## A hunt through films that contain gallium for a given electron affinity

The search covers 9 films that contain gallium. The goal is an electron affinity of 4.07 eV, within 0.09 eV. One by one, candidates get an r2SCAN calculation in VASP. The atom positions and cell shapes come from an earlier relaxation with PBEsol. The band gap of every candidate is already known from earlier calculations. Here they are.

```
candidate,crystal structure,film,band gap (eV)
Sc3Ga2N5(100),C2/m,13.5 Å,1.1
Ga2In3As2P3(11-20),R3m,8.2 Å,1.5
Ga2AsP(11-20),R3m,7.8 Å,1.3
AlGaInBiSb4(100),I-4,6.4 Å,0.8
Sc2Al5Ga3N10(11-20),–,"8 Å, Sc at the surface",2.7
Al4GaP5(11-20),R3m,3.9 Å,2.5
Ga2HgSe2(010),C2/m,5.6 Å,1.0
Y2AlGaN4(010),Cm,7.0 Å,1.9
Sc2GaN3(001),I4/mmm,6.6 Å,1.4
```

Earlier results give a useful hint, at least for films that contain gallium. The band gaps and electron affinities mostly move in opposite directions. So a candidate with a larger band gap likely has a smaller electron affinity.

First up is Sc2GaN3(001), with an electron affinity of 2.15 eV.

That falls short. Next is AlGaInBiSb4(100), whose band gap is smaller at 0.8 eV. The calculation yields 4.13 eV.

So the search has found its crystal. It took two runs.